Matching a wanted band gap within crystals that contain nitrogen

There are 13 crystals that contain nitrogen to choose from. We want a band gap of 1.695 eV, with a tolerance of 0.100 eV. VASP 6.6.1 computes one candidate at a time with HSE06. The geometry of each crystal was first relaxed with r2SCAN.

We already know the mean atomic mass of every candidate. The table lists these values.

| candidate | mean atomic mass (u) |
|---|---|
| Lu2YAlN (P4/mmm) | 96 |
| Sc3In2N5 (C2/m) | 43 |
| B3P2N (Cmc2_1) | 18 |
| ZnInNO (Pmc2_1) | 53 |
| YSc2In2N5 (Amm2) | 48 |
| Zr2TiTaN2 (Amm2) | 73 |
| Sc3Al3B2N8 (Pm) | 22 |
| Sc3AlInN5 (Imm2) | 35 |
| AlIn7Sb2N6 (Pm) | 72 |
| Zr2HfW3N6 (P3) | 83 |
| In5AsP3N (Imm2) | 76 |
| YScIn2N4 (Cm) | 52 |
| Al8SiCS2N4 (Amm2) | 24 |

Among crystals that contain nitrogen, a higher mean atomic mass mostly goes with a smaller band gap. Earlier results show this. We use it to pick the next candidate.

First candidate: Sc3Al3B2N8, with a band gap of 3.215 eV.

The value is too high. We choose ZnInNO, whose mean atomic mass is higher, at 53 u. It returns 1.336 eV.

Draw a straight line through the last two points. It meets the target near a mean atomic mass of 47 u. YSc2In2N5 is closest, at 48 u, and yields 1.660 eV.

This crystal is the one we were looking for. The search ends.